At what share of Hf replaced by Si does the density of HfO2 (rutile) reach 7.3 g/cm³, within 0.3 g/cm³? To be settled by PBEsol calculations in the unnamed code. We are restricted to 0, 25, 50, 75 and 100 %. Any other setting cannot be run.

Began at 25 % and got 8.5 g/cm³.

Too high so far, and one run does not show which way to move. Second run at 75 %: 6.0 g/cm³.

A straight line through the last two runs reaches the target at about 49 %. Nearest available setting is 50 %, which gives 7.4 g/cm³.

That meets the target of 7.3 g/cm³ within tolerance. No further runs needed.